**Screening crystals with the cubic perovskite structure for a specified band gap**

The search covers 12 crystals with the cubic perovskite structure, of which one with a band gap of 1.12 eV, to within 0.20 eV, is required. Each candidate is calculated individually with optB88-vdW in SIESTA 5.4.2. Each candidate is listed below with its mean atomic mass, which does not need to be calculated.

```
candidate  mean atomic mass (u)
CaTiO3                       27
KCaCl3                       37
GaBiO3                       65
KTaO3                        54
BaLiF3                       40
CaTaO3                       54
SrTiO3                       37
KNbO3                        36
LaGaO3                       51
TaPbO3                       87
RbHgBr3                     105
CsHgBr3                     115
```

In earlier results for crystals with the cubic perovskite structure, the mean atomic mass and the band gap mostly move in opposite directions, those with a higher mean atomic mass having a smaller band gap. This serves as a guide to the choice. For TaPbO3, the first candidate, the calculation yields 0.00 eV. Since the value falls short of the target, the next candidate should have a lower mean atomic mass. The choice falls on GaBiO3 (65 u), which gives 1.17 eV. This crystal thus satisfies the criterion, and the search ends here.